Exercise: searching crystals that contain nickel for a wanted band gap on the k-point mesh

The task is to find, among 16 crystals that contain nickel, a crystal whose band gap on the k-point mesh is 1.90 eV. A deviation of 0.10 eV is allowed. The calculations use PBE+U in VASP 6.6.1, one crystal after another. A gap below 0.1 eV counts as zero.

The mean atomic mass of each candidate is already known. It is listed below.

```
candidate    structure  mean atomic mass (u)
Gd2NiP2       P6_3/mmc                 87.03
Sr3FeNiO6         R-3c                 43.04
CaV2NiO7          Pmmn                 28.42
Ni2P2O7         P2_1/c                 26.48
VNiAgF6           P321                 36.83
Na2NiGe2O6        Fdd2                 31.45
V2ZnNiO7            C2                 30.72
MnNi6Ag6O14        R-3                 47.34
Sr2Al3NiO8        P2_1                 31.63
Co5NiO8            R3m                 34.38
Ca7NiIr2O12        R32                 41.62
Ba2Ni2CuO5        Cmmm                 53.56
ZnNiTe3O8           C2                 48.84
BaAl4NiO8         Imm2                 30.85
Mn3NiO7            R-3                 30.50
Cs2Ni3AgF12       R-3m                 43.21
```

Earlier results for crystals that contain nickel show that those with a higher mean atomic mass mostly have a smaller band gap on the k-point mesh. We use this to choose the next candidate. The first candidate is Cs2Ni3AgF12. Its band gap on the k-point mesh comes out as 0.00 eV. We are too low. A crystal with a lower mean atomic mass should help. Ni2P2O7 has 26.48 u and gives 4.38 eV. Fit a straight line to the last two results. The target then lies at a mean atomic mass of roughly 35.95 u. So we take VNiAgF6, whose mean atomic mass is 36.83 u. It gives 1.95 eV. This is the crystal sought. We found it after three runs.